We looked for the share of Bi replaced by As at which the lattice parameter a of MgBi2O6 (P4_2/mnm) comes to 4.83 Å, allowing a tolerance of 0.01 Å. Each run used HSE06 in the unnamed plane-wave code. Calculations are available only at the following settings: 0, 6.25, 12.5 and 25 %.

The first run, at 12.5 %, gives 4.79 Å.

That is too low, and one run alone does not show which way to move, so a second run was made at 25 %. It gives 4.72 Å.

A straight line through the last two runs reaches the target at about 5.4 %. The nearest available setting is 6.25 %, which gives 4.81 Å.

A straight-line estimate through the last two runs lands at about 2.1 %. Since 0 % is the nearest available setting, that was run next, giving 4.83 Å.

With 4.83 Å at 0 %, the target of 4.83 Å is met. In total the search used four runs.